Adjusting the strain along [001] under uniaxial stress to set the uniaxial stress of Al4SbAs3 (P-43m)

We look for the strain along [001] under uniaxial stress that brings the uniaxial stress of Al4SbAs3 (P-43m) to −1.500 GPa, with a tolerance of 0.200 GPa. The calculations use PBE as implemented in VASP. Runs can be carried out at -3, -1.5, +1.5 and +3 % but not in between or beyond these settings.

Our first run is at +1.5 % and gives 1.024 GPa.

So far the value is too high. Since more stretching needs more tensile stress, the next run moves to the side that this points to, with −1.5 %, and gives −0.971 GPa.

From a linear estimate based on the last two runs, the target lies at about −2.3 %. Running at −3 %, the nearest available setting, yields −1.871 GPa.

The target of −1.500 GPa falls in the gap between two neighbouring settings, −3 % and −1.5 %. Since neither result is within the tolerance, there is no setting to report. The best available is −3 %, which gives −1.871 GPa, and a linear estimate between the two places the target at about −2.4 %.